**Biaxial strain in the (110) plane required for a target volume per atom in BaLi4N2 (I4_1/amd)**

This search looks for the biaxial strain in the (110) plane that gives BaLi4N2 (I4_1/amd) a volume per atom of 14.820 Å³, with a tolerance of 0.010 Å³. All runs use PBE+D3(BJ) in SIESTA. Runs are available only at -0.5, 0, +0.5 and +1 %.

The run at +0.5 % comes first and gives 14.746 Å³.

So far the value was too low. The next setting, +1 %, lies on the side indicated by the fact that stretching a crystal usually gives it more volume. Its result was 14.820 Å³. This meets the target of 14.820 Å³ within the tolerance, and the search stops after two runs.